## Screening crystals that contain molybdenum by volume per atom

Which of 15 crystals that contain molybdenum has a volume per atom of 21.850 Å³, within 0.500 Å³? Candidates are calculated one at a time, using LDA in CP2K.

The table below gives the known mean atomic mass of each candidate.

\begin{tabular}{lrr}
\hline
candidate & structure & mean atomic mass (u) \\
\hline
Mo4S3 & R-3m & 68.6 \\
Al2Mo & antifluorite & 50.0 \\
VMoTe2Se2 & P3m1 & 93.3 \\
Mo3SnTe8 & Pmm2 & 118.9 \\
ZnMoO4 & I4\_1/a & 37.6 \\
VMo3Te6S2 & Pmm2 & 97.4 \\
Al6FeMo & C2/m & 39.2 \\
TiMoS4 & P-6m2 & 45.3 \\
Mo2Te3Se & P-3m1 & 108.9 \\
MoTeS & P-3m1 & 85.2 \\
MoTeSe & R3m & 100.8 \\
MoSiC2 & P3m1 & 37.0 \\
MoP & P6\_3/mmc & 63.5 \\
MoTe2 & R3m & 117.0 \\
Mo2PN & P-6m2 & 59.2 \\
\hline
\end{tabular}

Among crystals that contain molybdenum, a higher mean atomic mass mostly goes with a larger volume per atom. Earlier results show this. The choice of candidate follows it.

The search starts with Mo2Te3Se. The result is 23.432 Å³.

The result is too high. Next is MoTeSe, with a lower mean atomic mass (100.8 u). It gives 22.005 Å³.

MoTeSe meets the target with 22.005 Å³. The search took two runs.